This section looks for the pressure that brings the density of Zn2TeS (P3m1) to 5.22 g/cm³ within 0.01 g/cm³. Each run is a PBEsol calculation in VASP. You can pick from 0, 0.5, 1 and 2 GPa, and no other settings are possible for the runs.

Our starting point is 0 GPa, with a result of 5.14 g/cm³. We know that pressure raises the density. With the current value too low, that points towards 0.5 GPa, and the run there gives 5.18 g/cm³. From the last two runs, a linear estimate puts the target at roughly 1.00 GPa. We run at 1 GPa, as close as we can get, and obtain 5.22 g/cm³. That is close enough to 5.22 g/cm³, and the search ends after three runs.

All runs from this page are collected below, in the order in which they were done.

\begin{tabular}{lr}
\hline
pressure (GPa) & density (g/cm³) \\
\hline
0 & 5.14 \\
0.5 & 5.18 \\
1 & 5.22 \\
\hline
\end{tabular}